We look for the biaxial strain in the (0001) plane that brings the volume per atom of Ti2SiGe (P-6m2) to 17.376 Å³. A deviation of 0.020 Å³ is allowed. The method is optB88-vdW, in SIESTA. The available settings are -2.4, -1.6, -0.8 and 0 %, and no others.

The first run is at 0 %. It gives 17.811 Å³. The value so far is too high. We know that stretching a crystal usually gives it more volume. So the next setting is -1.6 %. It gives 17.507 Å³. A straight line through the last two runs reaches the target at about -2.29 %. The nearest available setting is -2.4 %. It gives 17.381 Å³. This meets the target 17.376 Å³. No further runs are needed.